At what strain along [110] under uniaxial stress does the density of SiC (zinc blende) reach 3.254 g/cm³, to within 0.004 g/cm³? This is answered with a series of EDIP calculations in LAMMPS. Runs are possible at -2.4, -1.2, 0, +1.2 and +2.4 % and at no other setting.

The first run, at +1.2 %, gives 3.187 g/cm³. At this point the result is too low. It is known that stretching a crystal usually lowers its density, so the search moves to 0 %, obtaining 3.208 g/cm³. A linear estimate from the last two results puts the target at roughly -2.6 %, so the next run is at -2.4 %. It gives 3.253 g/cm³. That is within the tolerance of the target value, and no further runs are needed.